Effect of biaxial strain in the (0001) plane on the maximum zone-centre phonon frequency without LO shift of W2Mo2Se3S5 (P3m1)

Calculations with r2SCAN+D3(BJ) in the unnamed plane-wave code were run to find the biaxial strain in the (0001) plane that brings the maximum zone-centre phonon frequency without LO shift of W2Mo2Se3S5 (P3m1) to 436.6 cm⁻¹, within 0.9 cm⁻¹. Runs are restricted to 0, +1.2, +2.4 and +3.6 %, and no intermediate settings can be computed.

A first run at 0 % results in 449.6 cm⁻¹.

A value that is too high, from a first run at an extreme setting, leaves settings on one side only. Next in line was +2.4 %, which gave 436.6 cm⁻¹. Since the result falls within the tolerance of the target, the search ends.